Calculations with SCAN in VASP were used to determine the strain along [010] under uniaxial stress at which Al5P4N (Imm2) attains a band gap of 0.873 eV, within 0.004 eV. Structural relaxation had been carried out beforehand with PBE. Only the settings -1.6, -0.8, 0, +0.8 and +1.6 % are accessible in the present set of runs.

A first calculation at 0 % results in 0.923 eV.

The value exceeds the target, and with a single run the direction is unknown. At +1.6 %, a second calculation gives 0.876 eV.

This lies within the tolerance, and the search for 0.873 eV ended after two runs.